# Finding the biaxial strain in its plane that gives ScInTe2S (single layer) a target mean nearest-neighbour distance

At what biaxial strain in its plane does the mean nearest-neighbour distance of ScInTe2S (single layer) come to 2.772 Å, within 0.001 Å? To find out, we ran PET-OMat-S calculations in UPET at several settings. The settings open to us are -2, -1, 0, +1 and +2 %, and no runs are possible in between.

At 0 %, the first calculation yields 2.785 Å. Our current value is too high. Physics points the way here: stretching a crystal usually moves its atoms apart. Following that, we moved to −1 % and obtained 2.778 Å. A straight line through the last two runs reaches the target at about −1.9 %. The nearest available setting is −2 %, and it gives 2.772 Å. This meets the tolerance, and the search is finished.